# Matching a wanted transverse speed of sound across crystals of four elements

Target: a transverse speed of sound of 2.58 km/s within 0.07 km/s, among 11 crystals of four elements. Each candidate is calculated in turn with PET-MAD-S 1.6 in UPET.

From previous calculations, the candidates have the following volumes per atom:

```
candidate    structure  volume per atom (Å³)
Al3GaB2P6           Cm                  17.3
W2SiGeO8          C2/m                   9.7
AlGa3SbP3         Pmm2                  22.3
ZrNb3WC5           R3m                  11.4
Hf3NbC2N2           Cm                  11.8
Zr2HfNb2N5         R3m                  11.5
Al3B2As3P2        Imm2                  18.1
Ga2CuSbS2        I-4m2                  21.9
TiTa2NbC4         P2/m                  10.9
ZnCdSn2Sb4         I-4                  33.1
Al3In2As3P2       Imm2                  24.0
```

For crystals of four elements, earlier results link a larger volume per atom mostly to a lower transverse speed of sound. The choice of candidates follows this. First candidate: Zr2HfNb2N5, 3.60 km/s. The value is above the target, so the next candidate has a larger volume per atom. This is Ga2CuSbS2 (21.9 Å³), which gives 2.57 km/s. This crystal is the one looked for, and the search ends here.